At which biaxial strain in its plane does GeSe (single layer) reach a maximum zone-centre phonon frequency without LO shift of 241.02 cm⁻¹, within 0.50 cm⁻¹? Runs with PBEsol in VASP 6.6.1 answer this. The available settings are -1.5, 0, +1.5 and +3 %, and no others can be run.

Starting at +1.5 %: 239.41 cm⁻¹. Result too low, direction unknown. At -1.5 %: 232.82 cm⁻¹. Wrong direction. Switching to +3 % gives 242.03 cm⁻¹. +1.5 % and +3 % are adjacent settings whose results enclose 241.02 cm⁻¹. Neither is within tolerance, so the search stops without a match. +3 % is nearer, at 242.03 cm⁻¹. By linear interpolation the target would be reached at about +2.4 %.

The table gives all runs described here, in chronological order.

| strain (%) | max. phonon at Γ, no LO shift (cm⁻¹) |
|---|---|
| 1.5 | 239.41 |
| -1.5 | 232.82 |
| 3 | 242.03 |